Which of the 8 crystals of three elements has a band gap of 3.89 eV, to within 0.10 eV? Calculations with B3LYP in VASP answer this, taking one candidate at a time. The atomic positions and cell shapes come from an earlier relaxation with PBE.

Known mean atomic mass of the candidates:

```
candidate                  mean atomic mass (u)
MgZnBr4 (Cmmm)                            68.22
ScAlN2 (P-4m2)                            24.99
ZnPbS2 (P3m1)                             84.17
BaSnO3 (cubic perovskite)                 60.81
In3As2P (P3m1)                            87.55
Bi2SeO2 (I4/mmm)                         105.79
Mg2SO (P4/mmm)                            24.17
Si4SnC5 (P3m1)                            29.11
```

Among crystals of three elements, a higher mean atomic mass has in earlier results mostly gone with a smaller band gap. The choice of candidates follows this rule. Calculation begins with BaSnO3, which gives 2.35 eV. Since the value lies below the target, ScAlN2 is chosen for its lower mean atomic mass of 24.99 u. It yields 3.93 eV. This crystal is the one sought, and the search ends after two runs.